We have 10 crystals that contain platinum to choose from. We want one with a maximum atomic spin moment of 1.697 μB, give or take 0.070 μB. Each candidate is calculated in turn with WC in GPAW 26.7.0. The crystal structures were relaxed beforehand with a different method, PBEsol.

We already know the density of states near the Fermi level of each candidate from earlier calculations:

\begin{tabular}{lrr}
\hline
candidate & structure & DOS within 0.2 eV of the Fermi level (states/eV per atom) \\
\hline
Fe2Ni5Pt & Cmmm & 0.77 \\
FeCo2Pt & P4/mmm & 1.03 \\
Fe3Pt & P4/mmm & 0.97 \\
Fe2Co3Pt & P-3m1 & 0.93 \\
MnFeNi3Pt3 & P-4m2 & 0.80 \\
Co8Pt & I4/mmm & 1.08 \\
MnFePd3Pt3 & P2/m & 0.77 \\
MnFeNi5Pt & P4/mmm & 0.71 \\
FePd2Pt & Heusler & 0.82 \\
CoNiPt4Ru2 & R-3m & 1.52 \\
\hline
\end{tabular}

Earlier results for crystals that contain platinum link the two properties the opposite way: a higher density of states near the Fermi level mostly comes with a smaller maximum atomic spin moment. This holds for crystals that contain platinum, and we use it to guide the choice.

First up is Fe2Co3Pt, with a maximum atomic spin moment of 2.617 μB.

This is too high, so we go to a crystal with a higher density of states near the Fermi level. That is Co8Pt, with 1.08 states/eV per atom. Its result is 1.660 μB.

The search is over after two runs: this crystal is the one we were looking for.